Which of 12 crystals of space group R-3m reaches a linear thermal expansion coefficient at 300 K of 12.4 ×10⁻⁶/K, within 0.4 ×10⁻⁶/K, is settled by calculation. With PBEsol in Quantum ESPRESSO, the candidates are treated one at a time. The table below lists the bulk modulus of each candidate, as known from earlier calculations.

```
candidate,bulk modulus (GPa)
NaCoO2,154
KScO2,108
Ba2PI,29
RbYO2,87
Zr2NbB6,267
Zr2VB6,257
Y2MgB6,163
Ti2MoB6,288
Hf2TiB6,262
BaHgO2,52
Zr2TaB6,273
NaInO2,100
```

Among crystals of space group R-3m, a higher bulk modulus has mostly gone together with a smaller linear thermal expansion coefficient at 300 K in earlier results, and the search makes use of this. For Ti2MoB6, the first candidate, the calculation gives a linear thermal expansion coefficient at 300 K of 5.2 ×10⁻⁶/K. The value falls short, so we pick KScO2, whose bulk modulus is lower at 108 GPa. It yields 12.3 ×10⁻⁶/K. The result meets the target of 12.4 ×10⁻⁶/K within the tolerance, and this crystal is the one sought.